Problem: among 9 crystals that contain germanium, find one with a minimum direct gap within 0.20 eV of 2.20 eV. Method: r2SCAN+rVV10, in VASP 6.6.1, calculating one candidate after another. The crystal structures used here had been relaxed beforehand with PBEsol.

The following table gives the known mean atomic mass of each candidate.

| candidate | structure | mean atomic mass (u) |
|---|---|---|
| Hf2SiGeO8 | I-4 | 48.81 |
| Zr2HfGeO8 | Pmm2 | 46.80 |
| HgGeO3 | C2/m | 64.24 |
| SiGe2SnO8 | Pmmm | 35.00 |
| Li8GeO6 | R-3 | 14.94 |
| ZnGeP2 | I-42d | 49.99 |
| Ag2GeO2 | C2/c | 64.07 |
| Ge3TeSeS | Cm | 76.09 |
| Zr4GeO10 | I4/mmm | 39.83 |

Earlier calculations on crystals that contain germanium show that the minimum direct gap mostly decreases as the mean atomic mass increases. This rule, which we apply only to crystals that contain germanium, guides the choice.

The first candidate is HgGeO3, and its minimum direct gap comes out as 0.23 eV. We are below the target, so we move to Zr2HfGeO8, with a lower mean atomic mass of 46.80 u. Its result is 1.61 eV. From a straight line through the last two results we estimate a mean atomic mass of 39.34 u. The nearest candidate left is Zr4GeO10, with 39.83 u, giving 0.87 eV. Here the guide fails, since Zr4GeO10 moved away from the target. The mean atomic mass is only part of the story, so we keep searching. We are below the target, so we move to SiGe2SnO8, with a lower mean atomic mass of 35.00 u. Its result is 2.28 eV. The result fits the target of 2.20 eV, so this is the crystal we wanted. In all, the search took four runs.